The question is which of 11 crystals of space group P3m1 has a Fermi velocity of 3.22 ×10⁵ m/s, to within 0.10 ×10⁵ m/s. To answer it, we calculate the Fermi velocity candidate by candidate, using PBEsol in the unnamed code.

We already have the mean atomic mass for all candidates, as listed here:

```
candidate  mean atomic mass (u)
CuAgIrRu                    116
TiWSi                        87
TiCuAg                       73
ZrNbN                        66
CoCuAg                       77
HfWSi                       130
TiMoGe                       72
TiTaSi                       86
ZrWSi                       101
GaAgTe2                     108
TaWN                        126
```

Here is a helpful pattern from earlier results: among crystals of space group P3m1, the mean atomic mass and the Fermi velocity mostly rise together. So we let the mean atomic mass guide our choice. We begin with CoCuAg, and the result is 3.69 ×10⁵ m/s. Since the result is too high, the next candidate should have a lower mean atomic mass. We take ZrNbN (66 u) and get 3.29 ×10⁵ m/s. That is the crystal we wanted. The search ends here.